Which of 11 crystals that contain boron has a volume per atom of 9.387 Å³, within 0.200 Å³? The volume per atom is calculated for one candidate at a time, with PBEsol in Quantum ESPRESSO 7.5. We already have the mean atomic mass for all candidates:

```
candidate    structure  mean atomic mass (u)
Ti2Ta4NbVB8       C2/m                    66
B4PN3            P-43m                    15
FeB               Cmcm                    33
Ta2MoB6           R-3m                    58
B3PN2             Imm2                    15
InBSbN            P3m1                    65
B12AsP             R3m                    17
Al3B3AsN5           Cm                    22
Ta4BC             I422                   124
Hf2TiB6           R-3m                    52
GaBSO2            Ima2                    29
```

For crystals that contain boron, earlier results help. When the mean atomic mass is higher, the volume per atom is mostly larger as well. The choice follows this trend.

We start with FeB. The result is 7.739 Å³.

Below target, so the search turns to a higher mean atomic mass. Hf2TiB6 has 52 u and gives 9.348 Å³.

The result matches 9.387 Å³ within the tolerance. The search among the crystals stops here.